This part concerns TiPbSO2 (P4/mmm). Using PBEsol calculations in GPAW, I search for the pressure at which its lattice parameter c is 4.7658 Å, give or take 0.0070 Å. For this question I am limited to the settings 0, 2.5, 5 and 7.5 GPa, and I cannot place runs between them.

My first calculation was at 0 GPa. The result is 4.8972 Å. The value so far was too high. Since pressure usually shortens the lattice parameters, I moved to 2.5 GPa, on the side this points to, and obtained 4.8462 Å. A straight line through the last two runs reaches the target at about 6.4 GPa. The nearest available setting is 7.5 GPa, which gives 4.7618 Å. Since this is within the tolerance, no further runs were needed.